A Young's modulus of 188.6 GPa, within 6.0 GPa, is the target for a search among 12 crystals that contain zirconium. Each candidate is calculated in turn with MACE-MPA-0 in MACE 0.3.16.

The volume per atom of each candidate is known from earlier calculations and is listed below.

| candidate | structure | volume per atom (Å³) |
|---|---|---|
| SrZrNbPbO6 | P2/m | 14.12 |
| ZrTiSiSnO8 | P-1 | 11.05 |
| Zr3RuN4 | I4/mmm | 11.58 |
| ZrHfNb2O8 | C2/m | 12.68 |
| Zr2Ta5C7 | C2/m | 11.63 |
| Zr3Nb2Cr3N8 | Pm | 10.53 |
| ZrHfCo4Si3Ge | Amm2 | 13.78 |
| ZrNb2CN2 | I4/mmm | 11.65 |
| Mg2ZrHfO6 | P4/mmm | 13.78 |
| Ba3Zr2SnO9 | P-3m1 | 15.14 |
| Zr2Ti2NbN5 | C2/m | 10.97 |
| ZrGeO4 | P4/nbm | 10.74 |

Among crystals that contain zirconium, a larger volume per atom has mostly gone with a lower Young's modulus in earlier results. The choice of candidate is guided by this.

1. For Zr3RuN4, the first candidate, a Young's modulus of 249.5 GPa is obtained.
2. With the result too high, ZrHfNb2O8 is calculated next, as its volume per atom of 12.68 Å³ is larger. The value obtained is 189.7 GPa.

The crystal sought is thereby found, and no further candidates are examined.